# Which of the crystals that contain nickel has the wanted minimum optical phonon frequency

This entry searches 8 crystals that contain nickel for one whose minimum optical phonon frequency is 113.7 cm⁻¹ to within 3.0 cm⁻¹. Candidates are calculated one after another with MACE-MPA-0, using MACE.

Earlier calculations have already provided the volume per atom of every candidate, summarised in the table that follows.

| candidate | structure | volume per atom (Å³) |
|---|---|---|
| NiCuSe2S2 | P2/m | 17.59 |
| CoNi2AgGe4 | Pm | 14.81 |
| Co2NiGe | Heusler | 11.30 |
| Ta2Ni3 | P4/nmm | 13.83 |
| FeNi6Os | C2/m | 11.55 |
| Ni2SeS | R-3m | 14.25 |
| FeCo2Ni4Ag | Pmm2 | 11.96 |
| CsYNi4As4 | C2/m | 21.07 |

For crystals that contain nickel, earlier calculations indicate that where the volume per atom is larger, the minimum optical phonon frequency is mostly lower. This trend steers the search.

The calculation for Ta2Ni3, the first candidate, yields a minimum optical phonon frequency of 57.8 cm⁻¹. To bring the result up, a crystal with a smaller volume per atom is needed, and Co2NiGe, with a volume per atom of 11.30 Å³, gives 175.8 cm⁻¹. Following a straight line through the last two results, the target should lie at a volume per atom of about 12.63 Å³. The nearest candidate still available is FeCo2Ni4Ag, with 11.96 Å³, and it gives 114.6 cm⁻¹. The search ends with FeCo2Ni4Ag, whose result of 114.6 cm⁻¹ is within the tolerance. It took three runs.